### Which biaxial strain in the (10-10) plane brings the strain normal to the plane of Si (P6_3/mmc) to its target value

For Si (P6_3/mmc) we set out to find the biaxial strain in the (10-10) plane at which its strain normal to the plane reaches -0.43 %, within 0.05 %, by calculation with PBE in Quantum ESPRESSO 7.5. Only the settings -1, -0.5, +0.5 and +1 % were available for runs, and no values between them have been computed.

The first run, at -1 %, gave 0.47 %. Since a crystal that is stretched in a plane usually gets thinner across it, and the value found so far was too high, the search shifted to -0.5 %, where the result was 0.23 %. A linear estimate from the latest two points places the target at roughly +0.88 %, and the run at the nearest setting, +1 %, returned -0.44 %. That is close enough to the target of -0.43 %, and no further runs were needed.